**Search over biaxial strain in the (100) plane for the mean nearest-neighbour distance of As3N5 (Imm2)**

Search over biaxial strain in the (100) plane for As3N5 (Imm2). Target mean nearest-neighbour distance: 1.804 Å ± 0.001 Å. Method r2SCAN, program VASP. Runs are possible only at -2.4, -1.2, 0, +1.2 and +2.4 %.

Run 1: 0 %, result 1.811 Å. As stretching a crystal usually moves its atoms apart, a value that is too high calls for a step toward -2.4 %. That run gives 1.805 Å. That meets the target of 1.804 Å within tolerance. Search closed after two runs.